Selecting from films that contain oxygen for a required electron affinity

Using PBEsol in Quantum ESPRESSO 7.5, we calculate the electron affinity of 14 films that contain oxygen one after the other until one of them comes within 0.1 eV of 2.6 eV. Earlier calculations provide the band gap of every candidate, as summarized in the following table.

| candidate | crystal structure | film | band gap (eV) |
|---|---|---|---|
| CdO(11-20) | wurtzite | 7.3 Å | 0.69 |
| TaAlO4(001) | C2/m | 6.2 Å | 4.34 |
| KY2AgO4(010) | C2/m | 3.4 Å | 2.15 |
| Bi2O3(001) | Pccn | 5.6 Å | 1.55 |
| LiAlO2(11-20) | R-3m | 7.0 Å | 3.28 |
| ZnSn2O5(001) | Cmcm | 15.4 Å | 0.79 |
| AlInO3(100) | C2/m | 6.3 Å | 2.62 |
| Hf3S2O4(001) | – | 8 Å, S at the surface | 1.67 |
| ZrO2(100) | Pca2_1 | 5.3 Å | 3.75 |
| Y2HfSiO7(010) | Cm | 4.6 Å | 3.24 |
| In2O3(100) | Pbcn | 11.9 Å | 1.01 |
| MgTa2O6(001) | P4_2/mnm | 18.4 Å | 2.72 |
| CsReO4(001) | I4_1/amd | 14.7 Å | 4.22 |
| LiLa2TaO6(010) | P2_1/c | 8.6 Å | 3.43 |

In films that contain oxygen, as earlier results show, the electron affinity mostly decreases as the band gap becomes larger. This served as our guide in the search.

We start with ZrO2(100), which gives 3.6 eV.

The result is above the target. We therefore pick TaAlO4(001), whose band gap is larger at 4.34 eV, and obtain 2.5 eV.

This is the crystal we were looking for, so the search ends here.